This search determines the biaxial strain in the (11-20) plane that gives MoN (NiAs type) a volume per atom of 9.98 Å³ within 0.01 Å³. Each run is a WC calculation in SIESTA. Only the following settings can be computed: 0, +0.75, +1.5 and +2.25 %.

At +2.25 %, the first calculation gives 10.18 Å³. So far the result is too high. It is known that stretching a crystal usually gives it more volume. This points to +1.5 % as the next setting, and it gives 10.08 Å³. The last two runs define a straight line that meets the target at about +0.75 %. Running at the nearest available setting, +0.75 %, gives 9.98 Å³. This meets the target within the tolerance. The search ends after three runs.